The goal is an elastic constant C13 of 27 GPa for NaN3 (R-3m), within 2 GPa. We vary the pressure and calculate with PBEsol in VASP. Calculations are available only at 0, 1.5, 3 and 6 GPa.

The search begins at 0 GPa, with a result of 20 GPa. The search began at an end of the available settings. That result falls short of the target. The next candidate is 1.5 GPa, on the only side left. It yields 28 GPa. The tolerance is met, and the search ends here.